Exercise: which of 9 crystals of space group P6/mmm has a density of 8.6 g/cm³, within 0.3 g/cm³? The density is calculated with PBEsol in the unnamed code, one candidate at a time.

Each candidate's mean atomic mass is available from the start:

| candidate | mean atomic mass (u) |
|---|---|
| GaRh3Ge2 | 87 |
| ScP2 | 36 |
| LaGa2 | 93 |
| In2Ni3Ag | 86 |
| LaTiPb4 | 169 |
| LaIr3B2 | 123 |
| ZrB2 | 38 |
| LaPd2 | 117 |
| Sc | 45 |

For crystals of space group P6/mmm, earlier results show that those with a higher mean atomic mass mostly have a higher density, so the choice follows mean atomic mass.

Candidate 1 is LaTiPb4, which gives 10.1 g/cm³. The result is above the target, so we move to a lower mean atomic mass and take LaIr3B2, at 123 u. Result: 15.0 g/cm³. The value for LaIr3B2 is further off than before, against the rule of thumb. Mean atomic mass is not all that matters, and the search continues. To bring the value down, we choose a lower mean atomic mass. Sc has 45 u and gives 3.2 g/cm³. A linear estimate places the target at about 81 u in mean atomic mass. Of the remaining crystals, In2Ni3Ag (86 u) is nearest. Result: 8.7 g/cm³. Its value matches 8.6 g/cm³ within the tolerance, so this is the crystal looked for.